### Finding a target density of states near the Fermi level among crystals of space group Pm

Which of 14 crystals of space group Pm has a density of states near the Fermi level of 0.223 states/eV per atom, within 0.010 states/eV per atom? This is answered by calculating the density of states near the Fermi level of one candidate at a time, with r2SCAN+rVV10 in VASP 6.6.1. Structural relaxation was done beforehand with PBE, and the values here were calculated on those structures. The table below lists the mean atomic mass of each candidate, which was known before the search began.

| candidate | mean atomic mass (u) |
|---|---|
| Ni2Pd2SiGe3 | 72.0 |
| ZrTi2TaSi4 | 60.0 |
| ZrTi2NbSi4 | 49.0 |
| TiNiMo2Si4 | 51.4 |
| Ni3IrSi2Ge2 | 71.2 |
| NiPt3Si4 | 94.5 |
| Ni2PdIrSi4 | 66.0 |
| Ni3Pd2PtSi3 | 74.3 |
| Ti2PtIrSi4 | 74.4 |
| Ti2Ni2Si3Ge | 46.3 |
| TiCoPt2Si4 | 76.2 |
| ZrHf3Si4 | 92.4 |
| ScNbVMo | 71.2 |
| Ti3NbSi4 | 43.6 |

Among crystals of space group Pm, earlier results suggest that the density of states near the Fermi level mostly falls as the mean atomic mass rises. The search uses this to choose the next candidate.

The search starts with TiNiMo2Si4, whose density of states near the Fermi level turns out to be 0.453 states/eV per atom. The last result is too high, so a crystal with a higher mean atomic mass is next: Ni2PdIrSi4, whose mean atomic mass is 66.0 u. It gives 0.240 states/eV per atom. To bring the result down, the search picks a crystal with a higher mean atomic mass: Ni3IrSi2Ge2 (71.2 u). It gives 0.266 states/eV per atom. Against the rule of thumb, the result moved away from the target with Ni3IrSi2Ge2. The mean atomic mass does not account for everything, so the search goes on. To bring the result down, the search picks a crystal with a higher mean atomic mass: Ni3Pd2PtSi3 (74.3 u). It gives 0.225 states/eV per atom. This crystal fits the search, and no further candidates are needed.